At which biaxial strain in the (010) plane does the density of Ca3SbP (Pmm2) come to 2.677 g/cm³, within 0.004 g/cm³? The search answers this with PBE calculations in GPAW. Calculations are available only at -2.25, -1.5, -0.75 and 0 %.

The starting point is −0.75 %. There the value is 2.618 g/cm³.

A result that is too low calls for a change of setting. The change is chosen because stretching a crystal usually lowers its density. −1.5 % is taken next. It yields 2.647 g/cm³.

A linear estimate gives about −2.28 %. The run is made at −2.25 %, as close as the settings allow. The result is 2.676 g/cm³.

This is within the tolerance. The search ends here.

All runs are collected in the following table. They appear in the order in which they were carried out.

| strain (%) | density (g/cm³) |
|---|---|
| −0.75 | 2.618 |
| −1.5 | 2.647 |
| −2.25 | 2.676 |